Among 13 crystals of three elements, the search is for one with a maximum zone-centre phonon frequency without LO shift of 623.6 cm⁻¹ within 20.0 cm⁻¹, using PET-MAD-S 1.6 calculations in UPET 0.3.1, one candidate at a time.

Earlier calculations give the mean nearest-neighbour distance of each candidate, as listed below.

| candidate | structure | mean nearest-neighbour distance (Å) |
|---|---|---|
| GaIn4Sb5 | Cm | 2.7622 |
| GePb3C2 | P2_1 | 2.3909 |
| TiZnI6 | R-3 | 2.7726 |
| ScHgGe | half-Heusler | 2.7941 |
| HfW3N4 | C2/m | 2.1818 |
| TaNbMo3 | Cm | 2.7479 |
| Cu4I3Cl | Cm | 2.4667 |
| Ru4GeSn3 | R3 | 2.5550 |
| GeSn5C4 | R3m | 2.2247 |
| TiPb3F10 | Pmmm | 2.2678 |
| CsLaTe2 | R-3m | 3.4020 |
| Cu2PF | P-4m2 | 2.1702 |
| GaBBi2 | P3m1 | 2.4869 |

Among crystals of three elements, a larger mean nearest-neighbour distance has mostly gone with a lower maximum zone-centre phonon frequency without LO shift in earlier results. The choice of candidates follows this trend.

Starting with TiZnI6, the calculation gives 195.6 cm⁻¹.

Too low. Next comes HfW3N4, whose mean nearest-neighbour distance is smaller, at 2.1818 Å, and its result is 621.1 cm⁻¹.

This crystal is the one the search was looking for, found after two runs.